Crystals with the zinc-blende structure: matching a target band gap

Which of 14 crystals with the zinc-blende structure has a band gap of 4.479 eV, within 0.200 eV? Each candidate is calculated in turn. The calculations use HSE06 in VASP 6.6.1. The geometries were not relaxed in these runs. They had been relaxed with PBEsol before. The mean atomic mass of every candidate is already known. It is listed below.

| candidate | mean atomic mass (u) |
|---|---|
| TiC | 29.94 |
| CdO | 64.20 |
| BN | 12.41 |
| MgSe | 51.64 |
| BP | 20.89 |
| SiSn | 73.40 |
| AlN | 20.49 |
| CuCl | 49.50 |
| GeSn | 95.67 |
| HgSe | 139.78 |
| BeSe | 43.99 |
| BiSb | 165.37 |
| SnC | 65.36 |
| NbP | 61.94 |

Earlier results for crystals with the zinc-blende structure show a trend. Those with a higher mean atomic mass mostly have a smaller band gap. This guides the choice. The rule applies only to crystals with the zinc-blende structure.

The first candidate is BiSb. Its band gap comes out at 0.000 eV. The value falls short. A lower mean atomic mass should help. NbP has 61.94 u and gives 0.000 eV. This lies below the target. The search moves to a lower mean atomic mass. The candidate is AlN (20.49 u), and it gives 4.571 eV. The match is found. The search ends here, after three runs.